## Tuning the lattice parameter a of ZnO (zinc blende) by share of Zn replaced by Pb

The target is a lattice parameter a of 4.66 Å for ZnO (zinc blende), with an accepted deviation of 0.01 Å. The required share of Zn replaced by Pb is found from a series of r2SCAN+rVV10+SOC calculations in the unnamed plane-wave code. Runs are possible at the following settings only: 0, 3.7, 6.25 and 12.5 %.

The first run is made at 6.25 % and gives 4.59 Å. The result is too low, and one run does not show which way the setting should be changed. A second run is therefore made at 12.5 %, giving 4.66 Å. The search therefore ends, the target of 4.66 Å having been reached within the tolerance after two runs.